We want the strain along [11-20] under uniaxial stress at which Sc2GaInO6 (R3) has a band gap of 3.185 eV, to within 0.008 eV. The runs use PBEsol in VASP. The available settings are -2.4, -1.2, 0, +1.2 and +2.4 %. There are no runs at any other setting.

We start at -1.2 %. That gives 3.266 eV.

Too high, and one run alone gives no direction. At 0 % the result is 3.242 eV.

Draw a straight line through the last two points: it hits the target near +2.8 %. We take +2.4 %, the closest setting, and get 3.114 eV.

A straight line through the last two runs reaches the target at about +1.1 %. The nearest available setting is +1.2 %, which gives 3.182 eV.

That is close enough to 3.185 eV, within the tolerance, so the search ends after four runs.